Goal: a volume per atom of 30.966 Å³, within 0.800 Å³, among 16 crystals that contain indium. The volume per atom comes from MACE-MPA-0 calculations in MACE, one candidate at a time. Here is the mean atomic mass of each candidate, known beforehand.

| candidate | mean atomic mass (u) |
|---|---|
| AlInAg2Te4 (P222_1) | 108.5 |
| AlIn5Sb5P (Cm) | 103.4 |
| SrIn2SbP (P6_3mc) | 94.0 |
| Al2GaInP3N (Pm) | 43.2 |
| MgGaInSnN4 (Pm) | 47.9 |
| AlGaInSb2As (C2) | 88.3 |
| In4Ni3Cu3Ag2 (P3m1) | 86.8 |
| LaLuIn2O6 (R32) | 64.0 |
| Ga4In4As5P3 (P3m1) | 75.4 |
| AlGa2In2P5 (R3m) | 55.1 |
| GaIn5As2N4 (Cm) | 70.8 |
| InCuAu (P3m1) | 125.1 |
| In6WO12 (R-3) | 56.0 |
| InAgTeSe (Cc) | 107.3 |
| Sc2Ga3InN6 (Pm) | 41.5 |
| InNi2 (P6_3/mmc) | 77.4 |

For crystals that contain indium, earlier results suggest that a higher mean atomic mass mostly goes with a larger volume per atom, and the choice of candidates follows this.

First candidate: Sc2Ga3InN6, with a volume per atom of 10.891 Å³. The value falls short, so I move to AlIn5Sb5P, where the mean atomic mass is higher (103.4 u). It gives 33.245 Å³. A straight line through the last two results puts the target at a mean atomic mass of about 97.1 u. Of those left, SrIn2SbP comes nearest (94.0 u). It gives 30.966 Å³. With this, the crystal that meets the target of 30.966 Å³ is found, and the search ends.